We want the mean nearest-neighbour distance of Ag2PdSn (Pm) to be 2.8373 Å, give or take 0.0010 Å. The setting we change is the strain along [100] under uniaxial stress. Each run is a MACE-MPA-0 calculation in MACE. Pick from -0.8, 0, +0.8 and +1.6 %. Those are the only settings we can run.

Our first setting is 0 %. It gives 2.8523 Å. This is above the target. One point alone shows no direction, so we add a run at −0.8 %. It gives 2.8571 Å. The value moved away from the target. We turn around and try +0.8 %. It gives 2.8454 Å. The linear estimate from the last two runs is about +1.91 %. The nearest setting is +1.6 %. There we get 2.8379 Å. That falls within the tolerance. We are done after four runs.